We have 14 films with (010) faces. We want one with an ionisation energy of 4.637 eV, give or take 0.100 eV. Each candidate is calculated in turn with LAK in VASP. The crystal structures were relaxed beforehand with PBE.

Earlier calculations give the band gap of each candidate. The table lists these values.

```
candidate         crystal structure                    film  band gap (eV)
K2TaAgS4(010)                  Fddd                  16.9 Å          2.242
Al2InP3(010)                      –  12 Å, P at the surface          1.720
ZrHfO4(010)                  P2_1/m                   7.2 Å          4.148
YScInN3(010)                      –   7 Å, Y at the surface          1.732
SnS(010)                       Pnma                   8.0 Å          1.405
CuAgS(010)                     Cmcm                   3.4 Å          1.565
LuSc2N3(010)                   Immm                   6.9 Å          0.713
SnO2(010)                         –  12 Å, O at the surface          1.465
SiGeO4(010)                    Cmmm                   6.2 Å          3.051
Si2GeN4(010)                 P2_1/m                   7.5 Å          1.332
Al2GaAs2P(010)                 Imm2                  18.0 Å          1.662
Ge2Sn2Te3Se(010)                 Cm                  10.8 Å          0.761
HfTiO4(010)                  P2_1/m                   7.3 Å          4.017
TiO2(010)                      Pnma                   9.4 Å          3.464
```

For films with (010) faces, band gap and ionisation energy tend to rise together. A larger band gap mostly means a higher ionisation energy. This trend steers the search.

First candidate: Al2GaAs2P(010), with an ionisation energy of 5.635 eV. Too high. The next choice is Ge2Sn2Te3Se(010), whose band gap is smaller, at 0.761 eV. Its result is 4.699 eV. The target was 4.637 eV. This crystal meets it, so the search stops here.